For ZnCd3Se2S2 (Pm), the strain along [010] under uniaxial stress is sought at which the mean nearest-neighbour distance comes to 2.4926 Å, with a tolerance of 0.0004 Å. The runs are Stillinger-Weber calculations performed in LAMMPS. Only the settings -1.5, -0.75, 0, +0.75 and +1.5 % are accessible to the calculations.

The initial run is made at -1.5 % and yields 2.4842 Å. The current value is too low. It is known that stretching a crystal usually moves its atoms apart. The search therefore moves to 0 %, which yields 2.4888 Å.

Linear estimation from the last two results places the target near +1.24 %. The closest setting available is +1.5 %, where the value is 2.4924 Å. Since this is within the tolerance, the search terminates here, having required three runs.